### Matching a wanted ionisation energy within films with (100) faces that contain oxygen

The question is which of 11 films with (100) faces that contain oxygen has an ionisation energy of 8.2 eV, within 0.2 eV. I calculated the ionisation energy one candidate at a time with PBEsol in VASP. Earlier calculations give the band gap of each candidate, listed in the table below.

\begin{tabular}{lrrr}
\hline
candidate & crystal structure & film & band gap (eV) \\
\hline
CuBiSeO(100) & P4/nmm & 7.8 Å & 0.449 \\
Mg4ZnO5(100) & C2/m & 12.9 Å & 0.194 \\
SiGeO4(100) & Pmn2\_1 & 8.3 Å & 1.076 \\
MgAs2O6(100) & P4\_2/mnm & 8.9 Å & 1.733 \\
BaCaCu2O3(100) & – & 13 Å, Ca at the surface & 1.467 \\
HfO2(100) & – & 8 Å, O at the surface & 4.029 \\
Sc2O3(100) & C2/m & 5.6 Å & 3.785 \\
TiGeO4(100) & Pmn2\_1 & 4.4 Å & 0.925 \\
VSnO4(100) & Cmmm & 6.5 Å & 0.408 \\
GeO2(100) & – & 11 Å, O at the surface & 2.074 \\
NbCrO4(100) & I-4m2 & 3.9 Å & 0.462 \\
\hline
\end{tabular}

In earlier results for films with (100) faces that contain oxygen, the ones with a larger band gap mostly had a higher ionisation energy, which is what I used here.

For SiGeO4(100), my first candidate, the ionisation energy is 6.9 eV. The value is too low, so GeO2(100) is tried next for its larger band gap of 2.074 eV. It gives 8.3 eV. So this crystal is the answer, after two runs.